### Search for a target band gap among crystals that contain zinc

To find which of 8 crystals that contain zinc reaches a band gap of 0.74 eV to within 0.10 eV, candidates were calculated in turn using mBJ as implemented in VASP. Before the calculations, the structures were relaxed with PBEsol. The mean atomic mass of each candidate is already known and is listed in the following table.

```
candidate            mean atomic mass (u)
Zn2HgSe2S (I-4m2)                   86.89
MgZnCd2S4 (P3m1)                    55.34
ZnSi2SnO7 (C2)                      32.02
ZnSe2O5 (C2/c)                      37.91
Sc4ZnCdO8 (R3m)                     34.69
Zn2HgTe2Se (P3m1)                  110.92
MgZn4CdO6 (P3m1)                    41.19
Mg3ZnCd4Te8 (I-4m2)                100.55
```

In earlier results for crystals that contain zinc, the band gap mostly falls as the mean atomic mass rises, and this relation guided which candidate came next.

The initial candidate, ZnSe2O5, has a calculated band gap of 4.10 eV. Too high a value calls for a higher mean atomic mass, so Zn2HgTe2Se, with 110.92 u, follows and gives 0.74 eV. Its result meets the target of 0.74 eV within the tolerance, which identifies it as the crystal sought.